Adjusting biaxial strain in the (001) plane to reach a target in-plane stress in TiTa5C6 (C2/m)

This search finds the biaxial strain in the (001) plane that brings the in-plane stress of TiTa5C6 (C2/m) to -4.861 GPa, with a tolerance of 1.000 GPa. All runs were done with SevenNet-0 in SevenNet 0.13.0. Only the settings -2.4, -1.2, +1.2 and +2.4 % can be used here, so any value in between has to be judged from these runs.

Starting at +2.4 %, we obtain 10.243 GPa.

The current value is too high, and more stretching needs more tensile stress. This points to +1.2 % as the next setting. The run gives 5.171 GPa.

A linear estimate from the last two runs puts the target near -1.2 %. We run at -1.2 %, the closest available setting, and get -5.326 GPa.

The target is met at -1.2 %, with -5.326 GPa.

The runs described above are listed here in the order in which they were carried out.

```
strain (%)  in-plane stress (GPa)
2.4                        10.243
1.2                         5.171
-1.2                       -5.326
```